My question here is simple: what strain along [001] under uniaxial stress brings the minimum direct gap of GaInAsP (Pmm2) to 2.45 eV, give or take 0.01 eV? To find out, I ran MN15 calculations in VASP. The atomic positions and cells had been relaxed with r2SCAN before I ran these calculations. I could only run the calculations at -3.6, -2.4, -1.2 and 0 %, so the answer has to come from those settings.

My first run, at 0 %, gives 2.37 eV.

Because I had started at an extreme setting and fallen short, there was only one direction left to go. I moved to -2.4 % and obtained 2.46 eV. That result lies within the tolerance, so two runs were all it took.